We run GPAW with PBEsol on VGa3 (Pm-3n) and change the strain along [001] under uniaxial stress until the density lands on 6.880 g/cm³, within 0.007 g/cm³. Here the calculations cover -1.6, -0.8, 0, +0.8 and +1.6 % and no other settings.

The first run, at 0 %, gives 6.893 g/cm³. Right now we are too high. Here the physics helps: stretching a crystal usually lowers its density. That points us to +1.6 %, which gives 6.821 g/cm³. Since 0 % and +1.6 % bracket the target, we go to +0.8 %, between the two, and get 6.857 g/cm³. Here the search runs out of settings. 6.880 g/cm³ sits between what 0 % and +0.8 % give, and those two are neighbours, but each falls outside the tolerance. The best we have is 0 % at 6.893 g/cm³. A straight line between their results crosses 6.880 g/cm³ near +0.29 %.